Calculations with PET-OMAD-S in UPET are used to find the pressure at which the volume per atom of Al6Sb2As3P (Cm) equals 24.34 Å³ to within 0.10 Å³. Only the settings 0, 2, 4 and 8 GPa were available for the runs.

With 8 GPa as the first setting, the result is 21.95 Å³.

It is known that pressure lowers the volume per atom. With the present value too low, the next run therefore uses 2 GPa, which yields 23.59 Å³.

Linear estimation from the last two runs gives about −0.7 GPa. Of the available settings, 0 GPa lies nearest, and it yields 24.31 Å³.

This is within the tolerance, so the search ends here.